Which of 9 crystals that contain hafnium has an elastic constant C33 of 540.3 GPa, within 10.0 GPa? The elastic constant C33 is calculated for one candidate at a time with PET-OMat-S in UPET. Known values of formation energy, from earlier calculations, are collected in the table below for all candidates.

| candidate | formation energy (eV/atom) |
|---|---|
| Hf3NbFe8 (P3m1) | -0.260 |
| Hf3Ti3N4 (R32) | -1.458 |
| Hf2Nb2VN5 (I4/mmm) | -1.285 |
| HfNb3Mo2C3 (P3m1) | -0.418 |
| HfSiC2 (P-4m2) | -0.023 |
| Hf2NiPtGe2 (P-4m2) | -0.837 |
| HfAlCu2 (P4mm) | -0.204 |
| Hf4Ti3C3N4 (I4mm) | -1.427 |
| HfCrC (P3m1) | -0.294 |

For crystals that contain hafnium, earlier results point to a trend: a higher formation energy mostly comes with a lower elastic constant C33. The choice of candidates follows it. For HfNb3Mo2C3, the first candidate, the result is 369.7 GPa. With the value below the target, Hf4Ti3C3N4 is tried next for its lower formation energy of -1.427 eV/atom. The result is 548.7 GPa. Since the result falls within the tolerance of the target, this crystal is the answer and the search ends.